Finding the biaxial strain in the (11-20) plane that gives TaNbN2 (P-6m2) a chosen density

At what biaxial strain in the (11-20) plane does the density of TaNbN2 (P-6m2) reach 11.43 g/cm³, to within 0.03 g/cm³? We answer this with calculations using PET-MAD-S 1.6 in UPET. Calculations can only be run at the following settings: 0, +1, +2 and +3 %.

The first run, at 0 %, gives 11.78 g/cm³.

The current value is too high, and stretching a crystal usually lowers its density. This points towards +2 %, where the result is 11.43 g/cm³.

The target of 11.43 g/cm³ is met within the tolerance, and the search ends here.